For Si2GeO6 (C222), we look for the biaxial strain in the (001) plane at which the mean nearest-neighbour distance equals 1.6276 Å within a tolerance of 0.0005 Å. The answer is found by running r2SCAN calculations in VASP at several settings. Runs can be carried out at -2, -1, 0, +1 and +2 % and at no other settings.

The search begins at +1 %, where the result is 1.6250 Å.

The value so far was too low, and since stretching a crystal usually moves its atoms apart, the search moved to +2 %, which gave 1.6277 Å. The target is reached at +2 %, with 1.6277 Å. This took two runs in all.